**Searching over the biaxial strain in its plane for a wanted maximum zone-centre phonon frequency without LO shift in ZrTiSe4 (single layer)**

The aim is to find the biaxial strain in its plane at which ZrTiSe4 (single layer) has a maximum zone-centre phonon frequency without LO shift of 286 cm⁻¹, to within 1 cm⁻¹. The runs use PET-OMat-S in UPET. Keep in mind that runs are restricted to -1.6, -0.8, 0, +0.8 and +1.6 %.

The first run, at 0 %, gives 275 cm⁻¹. That is too low. One run alone does not tell which way to go, so the next is at +1.6 %. It gives 264 cm⁻¹. The linear estimate from the last two runs is about −1.60 %. The closest available setting is −1.6 %, and it gives 286 cm⁻¹. This meets the target, and we stop.